## Adjusting strain along [010] under uniaxial stress to reach a target transverse strain for VBiS4 (P2/m)

This section determines the strain along [010] under uniaxial stress for which the transverse strain of VBiS4 (P2/m) is 0.24 % within 0.03 %. All runs use PBE+D3(BJ) in VASP. Runs are available at -1.5, -0.75, +0.75 and +1.5 % and at no intermediate or further settings.

Starting at −0.75 %, the calculated value is 0.18 %. So far the result is too low. From physics, a crystal that is stretched in one direction usually shrinks across it. Accordingly, −1.5 % was run next, and it gave 0.34 %. The results for the neighbouring settings −1.5 % and −0.75 % enclose 0.24 %, but both miss it by more than the tolerance. The search therefore finds no suitable setting. The closest value is 0.18 % for −0.75 %, and a straight line between the two results gives about −1.03 %.